# Pressure as a control of the density in InAs (zinc blende)

The aim is the pressure that brings the density of InAs (zinc blende) to 6.1 g/cm³ within 0.1 g/cm³. The calculations use PBE in the unnamed plane-wave code. Calculations are available only at -2, -1, 0, 0.9, 2.1, 4.5, 9, 15, 22.5 and 30 GPa.

We begin at 0.9 GPa, which gives 5.4 g/cm³. The value so far is too low. Since pressure raises the density, the next run used 4.5 GPa, which gave 5.8 g/cm³.

A straight line through the two most recent points meets the target near 7.20 GPa. The run at 9 GPa, the nearest possible setting, yields 6.1 g/cm³. This result lies within the tolerance, which ends the search after three runs.

The following table summarizes all runs in the order in which they were carried out.

| pressure (GPa) | density (g/cm³) |
|---|---|
| 0.9 | 5.4 |
| 4.5 | 5.8 |
| 9 | 6.1 |